The target is a mean nearest-neighbour distance of 2.8216 Å ± 0.0020 Å for AlIn2Sb2As (F222). The biaxial strain in the (001) plane is varied and each setting is evaluated with PBEsol in VASP. Calculations are available only at the following settings: -3, -1.5, 0, +1.5 and +3 %.

An initial run at 0 % gives 2.8090 Å. The current value is too low. Since stretching a crystal usually moves its atoms apart, the next run uses +1.5 % and gives 2.8210 Å. This lies within the tolerance, and the search ends.